**Target Young's modulus among crystals that contain zirconium**

Candidates are taken from 9 crystals that contain zirconium and calculated one by one with UPET 0.3.1 at the PET-MAD-S 1.6 level, until one has a Young's modulus within 10 GPa of 136 GPa. For each candidate, the volume per atom from earlier calculations is listed below.

| candidate | structure | volume per atom (Å³) |
|---|---|---|
| ZrHf3Re8 | P3m1 | 17.1 |
| ZrPtGe | half-Heusler | 19.6 |
| ZrWN2 | P-6 | 11.8 |
| ZrV3C4 | R-3m | 10.0 |
| Zr3HfIn4N8 | I4mm | 12.4 |
| SrZrPt2Bi2 | R3m | 26.1 |
| ZrWMo4N6 | P3m1 | 10.4 |
| ZrAg | R-3m | 20.4 |
| Sc5ZrVTe2 | Amm2 | 22.5 |

Earlier results for crystals that contain zirconium show that those with a larger volume per atom mostly have a lower Young's modulus. This guides the choice of candidates.

ZrV3C4 is calculated first. Result: 410 GPa. The value is too high. ZrAg, whose volume per atom is larger at 20.4 Å³, is calculated next and gives 34 GPa. Fitting a straight line to the last two points gives a volume per atom of about 17.6 Å³. ZrHf3Re8, at 17.1 Å³, is the nearest match left. It yields 139 GPa. The result matches 136 GPa, so this crystal is the one sought. The search ends after three runs.